Finding the biaxial strain in the (110) plane that gives AlSb (zinc blende) a target volume per atom

For AlSb (zinc blende), the biaxial strain in the (110) plane is varied until the volume per atom comes to 28.554 Å³ within 0.060 Å³. Runs use UPET with PET-OMAD-S. Runs are possible only at -1.5, -0.75, 0, +0.75 and +1.5 %.

At +0.75 %, the first calculation gives 29.460 Å³.

It is known that stretching a crystal usually gives it more volume. As the value so far is too high, 0 % is chosen next and yields 29.146 Å³.

From a straight line through the last two results, the target lies near -1.41 %. At -1.5 %, the closest available setting, the result is 28.539 Å³.

That is close enough to 28.554 Å³, and no further runs are made.